Finding a crystal with a chosen electron affinity among films that contain phosphorus

The task is to find a crystal among 11 films that contain phosphorus whose electron affinity is 3.87 eV. A deviation of 0.08 eV is allowed. We calculate one candidate after another with HSE06 in VASP 6.6.1. These calculations start from structures relaxed with PBEsol.

Previous calculations provide the band gap for all candidates. They are listed in the following table.

| candidate | crystal structure | film | band gap (eV) |
|---|---|---|---|
| AlGa4As4P(100) | I-4m2 | 6.0 Å | 0.8 |
| AlIn2Sb2P(010) | Imm2 | 8.8 Å | 1.1 |
| AlInAsP(11-20) | P3m1 | 4.1 Å | 2.8 |
| Al3As2P(100) | I-4m2 | 6.0 Å | 0.9 |
| Li3P(10-10) | P6_3/mmc | 7.3 Å | 1.0 |
| Al5InP6(010) | Cm | 17.6 Å | 1.8 |
| GaBP2(11-20) | P3m1 | 5.2 Å | 0.7 |
| GaIn2As2P(11-20) | P3m1 | 4.2 Å | 2.3 |
| Al4GaSb2P3(11-20) | R3m | 8.1 Å | 1.5 |
| Cd2PCl(11-20) | P3m1 | 6.5 Å | 2.0 |
| AlPO4(001) | P2_1 | 4.5 Å | 7.4 |

The choice is guided by earlier results for films that contain phosphorus. In those, the band gap and the electron affinity mostly move in opposite directions. A larger band gap therefore points to a smaller electron affinity.

We start with Al3As2P(100). The result is 4.99 eV. Too high. We move to a larger band gap and choose AlInAsP(11-20) (2.8 eV). The result is 3.38 eV. A linear estimate from the last two results points to a band gap near 2.2 eV. The closest remaining candidate is GaIn2As2P(11-20) (2.3 eV). The result is 3.32 eV. The value for GaIn2As2P(11-20) is further from the target than before. The band gap alone does not decide the outcome. We keep searching. We are below the target. Next is AlIn2Sb2P(010), with a smaller band gap of 1.1 eV. Its result is 3.85 eV. The tolerance is met. We have found the crystal we were looking for.